One of 10 crystals of four elements with an electronic permittivity of 3.2, within a tolerance of 0.2, is sought. The candidates are calculated in turn with PBEsol, using VASP.

Earlier calculations provide the band gap for every candidate. These values are collected in the following table.

```
candidate    structure  band gap (eV)
SiGe2SnO8           Pm            1.7
Mg2CdC3N6         C2/m            2.8
Ac2BrClO2         P4mm            4.1
Na3LiC2O6           Cm            3.9
Sc2AlGaN4          R3m            0.6
Ca6As3BrCl2       P31m            1.7
CsCdN3O6            R3            2.3
YAl2GaN4          C2/m            1.8
Sr3HfTi2O9       P-3m1            2.2
MgZnSi2O6           R3            4.5
```

For crystals of four elements, a larger band gap has mostly been found to go with a lower electronic permittivity in earlier results, and the choice of the next candidate is guided accordingly.

1. As the first candidate, SiGe2SnO8 is taken. Its electronic permittivity comes out as 4.3.
2. This result is too high, so a crystal with a larger band gap is taken next: CsCdN3O6, with a band gap of 2.3 eV. It gives 3.1.

Since this value lies within the tolerance, the crystal is identified as the one that was sought, two runs having been made in all.